**Finding a given formation energy among crystals of space group Imm2 that contain oxygen**

Calculations with PBEsol in VASP are used, one candidate at a time, to find which of 13 crystals of space group Imm2 that contain oxygen reaches a formation energy of −1.59 eV/atom, allowing 0.08 eV/atom. Earlier calculations have already provided the volume per atom of every candidate, summarised in the table that follows.

\begin{tabular}{lr}
\hline
candidate & volume per atom (Å³) \\
\hline
KCrBiO3 & 14.7 \\
TaNbV2O8 & 10.8 \\
MgZnAl2Ga2O8 & 10.0 \\
YGaCu2O4 & 13.0 \\
Sn2Pb4Sb2O13 & 14.2 \\
SrTi2PbO6 & 12.1 \\
ZrHfSi2O8 & 10.2 \\
CsK3Ag4O4 & 23.0 \\
LaSc3O6 & 12.3 \\
CrReW2O12 & 13.4 \\
BaCaSn2O6 & 13.4 \\
KNO2 & 18.4 \\
HfAl2Cu2SnO8 & 11.0 \\
\hline
\end{tabular}

Earlier results for crystals of space group Imm2 that contain oxygen show that those with a larger volume per atom mostly have a higher formation energy, and this guides the choice of candidates. The crystal CsK3Ag4O4 comes first, and its formation energy turns out to be −0.80 eV/atom. Since the result lies above the target, the next candidate should have a smaller volume per atom. The crystal KCrBiO3, with 14.7 Å³, gives −1.29 eV/atom. The value is too high, which points to a smaller volume per atom. The next choice, CrReW2O12 at 13.4 Å³, yields −1.86 eV/atom. A linear estimate through the previous two points places the target at a volume per atom near 14.0 Å³. Of the untried candidates, Sn2Pb4Sb2O13 with 14.2 Å³ lies closest and comes out at −1.55 eV/atom. The result lies within the allowed deviation from the target, and this crystal ends the search.